Here the task is to find, among 10 crystals that contain phosphorus, a crystal whose band gap is 8.51 eV, with a tolerance of 0.20 eV. Each candidate is calculated separately with PBE0@PBE, running GPAW. These values rest on structures that had already been relaxed, using r2SCAN rather than the present method. I already know the mean atomic mass of all candidates. Here it is:

| candidate | structure | mean atomic mass (u) |
|---|---|---|
| Zr7P4O8 | P-1 | 46.9 |
| Al3SbAsP | P3m1 | 51.4 |
| In2AsP | Cm | 83.9 |
| InPO4 | Pnma | 35.0 |
| HgP4 | P2_1/c | 64.9 |
| AlPO4 | P3_121 | 20.3 |
| In5As2P3 | Cm | 81.7 |
| Mg3P2 | Pn-3m | 27.0 |
| Al2Ga2SbAs2P | Ama2 | 62.0 |
| B3As2P | Imm2 | 35.5 |

Within crystals that contain phosphorus, earlier results point to a trend: the mean atomic mass and the band gap mostly move in opposite directions. I choose the next candidate with this in mind.

I start with InPO4, whose band gap comes out at 5.64 eV. Since the value lies below the target, I choose a crystal with a lower mean atomic mass. This is AlPO4 (20.3 u), which gives 8.51 eV. That is within the tolerance, so this is the crystal I was looking for.